Among 12 crystals that contain fluorine, the workflow seeks one with a band gap within 0.10 eV of 2.62 eV, calculating the band gap with rev-vdW-DF2 in CP2K 2026.2 for one candidate at a time. The table lists the formation energy for each candidate, taken from earlier calculations.

```
candidate   structure  formation energy (eV/atom)
CsRbNaScF6   P4_2/mmc                      -3.429
Hg2IF            I4mm                      -0.738
Hf2SeSF4       P4/mmm                      -2.799
CsRbPdBr5F       Imm2                      -1.416
Re2N3F3            C2                      -0.980
Na2PtF6         P-3m1                      -2.069
K2PtF6          P-3m1                      -2.226
K2PdF4         P4/mmm                      -2.230
TaSbAs2F2       P-6m2                      -0.727
Cs2PtF6         P-3m1                      -2.254
Rb2PtF6         P-3m1                      -2.237
TaAsF            P3m1                      -1.060
```

For crystals that contain fluorine, the band gap is mostly smaller where the formation energy is higher, according to earlier results. The next candidate is chosen on this basis.

TaSbAs2F2 comes first and gives 0.00 eV. Next, with a lower formation energy: K2PtF6 (-2.226 eV/atom), giving 2.49 eV. From a straight line through the last two runs, the target lies near a formation energy of -2.304 eV/atom. Cs2PtF6 (-2.254 eV/atom) is nearest among the rest and gives 2.58 eV. With this crystal the target 2.62 eV is met, and the search ends after three runs.